We search 11 crystals of space group P3m1 that contain nitrogen for a minimum direct gap of 0.887 eV, within 0.060 eV. The calculations use PBEsol in VASP 6.6.1. One candidate is done at a time. We start from known values. Earlier calculations give the following volume per atom for the candidates:

| candidate | volume per atom (Å³) |
|---|---|
| MgGeN2 | 11.971 |
| Sc6AlGaN8 | 12.540 |
| YScAl2In2N6 | 11.218 |
| Sc5In3N8 | 13.750 |
| YGa4BN6 | 11.425 |
| AlBPN | 11.432 |
| YGa2InN4 | 13.956 |
| ScAl3In2N6 | 12.733 |
| BeCdNCl | 17.185 |
| Sc3Al3Ga2N8 | 12.064 |
| GaSb3N4 | 18.009 |

For crystals of space group P3m1 that contain nitrogen, a larger volume per atom mostly goes with a smaller minimum direct gap. We use this to pick the next candidate.

1. For YGa4BN6, the first candidate, the calculation gives 1.763 eV.
2. Since the result is too high, the next candidate has a larger volume per atom. This is YGa2InN4, with 13.956 Å³. Its result: 0.768 eV.
3. From the last two results, a straight line gives a volume per atom of about 13.653 Å³. The candidate Sc5In3N8, at 13.750 Å³, is nearest. It gives 0.895 eV.

This is the crystal that was sought.